We search 13 crystals of three elements for one whose minimum direct gap equals 1.274 eV within 0.100 eV. Each candidate in turn gets a calculation with r2SCAN in GPAW. The crystal structures come from an earlier relaxation with PBEsol.

Each candidate comes with a known mean atomic mass, as listed below:

```
candidate         mean atomic mass (u)
Al2SbAs (F-43m)                     63
VBO4 (I-4)                          21
TaAlO4 (P-4m2)                      45
ScAgO2 (R-3m)                       46
AlGa2P3 (P6_3mc)                    43
KAgBr2 (P-3m1)                      77
ZnPbS2 (R-3m)                       84
Ba2ZrO4 (I4/mmm)                    61
Li2CuSb (F-43m)                     50
ScTaO4 (I-4m2)                      48
Zn4S3O (Cm)                         47
LiAsF6 (R-3)                        24
Si5GeN8 (F-43m)                     23
```

To choose among the candidates, the search uses what earlier results show for crystals of three elements, namely that a higher mean atomic mass mostly comes with a smaller minimum direct gap. We begin with AlGa2P3 and obtain 2.072 eV. This is too high, so the next candidate has a higher mean atomic mass: Li2CuSb, with 50 u. It gives 1.566 eV. The result lies above the target. We therefore turn to Ba2ZrO4, whose mean atomic mass of 61 u is higher, and obtain 3.767 eV. With Ba2ZrO4, the result departs from the target despite the rule of thumb, so the mean atomic mass alone does not settle it. Since the value is too high, we choose ZnPbS2, with a higher mean atomic mass of 84 u. The calculation gives 1.344 eV. This crystal is therefore the one the search looks for.